# Selecting among crystals of space group P-4m2 a crystal with a chosen volume per atom

Our question is which of 11 crystals of space group P-4m2 has a volume per atom equal to 11.1 Å³, within a tolerance of 0.7 Å³. We answer it by calculating one candidate at a time, with PET-OMAD-S in UPET. The following table lists the known mean atomic mass of each crystal.

| candidate | mean atomic mass (u) |
|---|---|
| Nb6GaSb | 93.6 |
| GaInAs2 | 83.6 |
| ZnSnAs2 | 83.5 |
| Si3C | 24.1 |
| GaInSb2 | 107.0 |
| TiAlN2 | 25.7 |
| Ba3SrCa2Mo2O12 | 48.2 |
| Pb2TeS | 143.5 |
| HgZnTe2 | 130.3 |
| Hg2SeS | 128.1 |
| GaInP2 | 61.6 |

Within crystals of space group P-4m2, earlier results show that the volume per atom is mostly larger when the mean atomic mass is higher. This observation guides the choice that follows. To begin with, we calculate Hg2SeS and find a volume per atom of 27.0 Å³. Since the value is too high, the next candidate should have a lower mean atomic mass. We take Ba3SrCa2Mo2O12 (48.2 u) and find 14.4 Å³. From a straight line through the last two results we estimate a mean atomic mass of about 27.3 u. The best match among the remaining crystals is TiAlN2 (25.7 u), for which we find 11.3 Å³. With this result we have found the crystal we were looking for, and no further candidates need to be examined.